Among 9 crystals that contain chlorine, one with a band gap of 7.0 eV, within 0.1 eV, is sought. Candidates are calculated one at a time with HSE06 in VASP 6.6.1. Before these calculations, all structures had been relaxed with PBE+D3(BJ). The table gives the mean atomic mass, already known, for every candidate.

| candidate | structure | mean atomic mass (u) |
|---|---|---|
| InClO | Pmmn | 55 |
| MgCl2 | R-3m | 32 |
| LuScCl6 | R3 | 54 |
| AlCl3 | C2/m | 33 |
| ZrHfCl8 | P2 | 55 |
| Bi4BrCl3O4 | Amm2 | 91 |
| MgCdCl4 | C2/m | 46 |
| TaCl5 | P2_1/c | 60 |
| Mg2AsCl | R3m | 40 |

Earlier results for crystals that contain chlorine show that those with a higher mean atomic mass mostly have a smaller band gap, and this guides the choice. The first calculation, for MgCdCl4, gives 5.4 eV. The value falls short, so the next candidate has a lower mean atomic mass: MgCl2 (32 u), giving 7.0 eV. This crystal is the one that was looked for, so the search ends here.